## Screening of films that contain strontium for a target ionisation energy

Calculations with PBEsol in VASP 6.6.1 are used to find, among 10 films that contain strontium, one with an ionisation energy of 4.562 eV within 0.100 eV. Each calculation treats a single candidate.

The following table lists the candidates together with their band gap, taken from earlier calculations.

| candidate | crystal structure | film | band gap (eV) |
|---|---|---|---|
| Sr2PdO3(001) | Immm | 12.7 Å | 0.3 |
| Sr3P4(010) | Fdd2 | 4.3 Å | 1.4 |
| Sr2MgH6(10-10) | P-3m1 | 4.7 Å | 1.2 |
| SrCaSi(010) | Pnma | 9.8 Å | 0.3 |
| SrCaS2(110) | – | 8 Å, Ca at the surface | 2.2 |
| Sr4MgZnN4(100) | Cmmm | 10.8 Å | 0.2 |
| Sr4H7Cl(001) | – | 14 Å, Cl at the surface | 3.1 |
| SrFe2As2(101) | I4/mmm | 3.7 Å | 0.3 |
| BaSrH2Cl2(100) | – | 9 Å, Sr at the surface | 3.8 |
| Sr2TiSnO6(100) | I4/m | 11.2 Å | 2.7 |

Earlier results for films that contain strontium show that those with a larger band gap mostly have a higher ionisation energy. This guides the choice of the next candidate.

The search begins with Sr4MgZnN4(100). Its ionisation energy is 3.124 eV. The result falls short of the target. The next candidate is therefore Sr3P4(010), whose band gap is larger at 1.4 eV. Its result is 3.284 eV. The value lies below the target. Choosing a larger band gap, the next candidate is Sr2TiSnO6(100) at 2.7 eV, giving 6.324 eV. Joining the two most recent results by a straight line indicates a band gap of about 1.9 eV. Among those left, SrCaS2(110) (2.2 eV) lies nearest and gives 4.657 eV. The crystal sought has thereby been found, after four runs in total.